Here we search for one setting. What share of Sn replaced by Sr brings the density of SnTe (rock salt) to 5.64 g/cm³? We accept any result within 0.08 g/cm³. The runs use VASP 6.6.1 with PBEsol. Our choice is limited to 0, 25, 50, 75 and 100 %. Any other setting is outside what we can compute.

First try: 75 %. This gives 5.27 g/cm³. That is too low. One run does not tell us which way to go. So we make a second run, at 25 %. It gives 6.09 g/cm³.

From a straight line through the last two results, we expect the target near 52 %. The nearest setting on offer is 50 %. There we get 5.65 g/cm³. Target met. At 50 % the result is 5.65 g/cm³. The search took three runs in all.

Here is the full list of runs. The order is the order of calculation.

| share replaced (%) | density (g/cm³) |
|---|---|
| 75 | 5.27 |
| 25 | 6.09 |
| 50 | 5.65 |